Target minimum direct gap for Cs2AgSbCl6 (Fm-3m): search over shear strain between [110] and [001]

At which shear strain between [110] and [001] does the minimum direct gap of Cs2AgSbCl6 (Fm-3m) reach 2.17 eV, within 0.01 eV? Calculations with PBEsol in VASP answer this. Runs are possible only at 0, +1.8, +3.6 and +5.4 %.

The first run, at 0 %, gives 2.26 eV. The value from the first run, made at an end of the range, is too high. The settings left all lie on one side. The next run uses +3.6 % and yields 2.20 eV. The linear estimate from the last two runs is about +5.4 %. The next run uses the nearest available setting, +5.4 %, and gives 2.17 eV. The result lies within the tolerance of the target, and the search stops after three runs.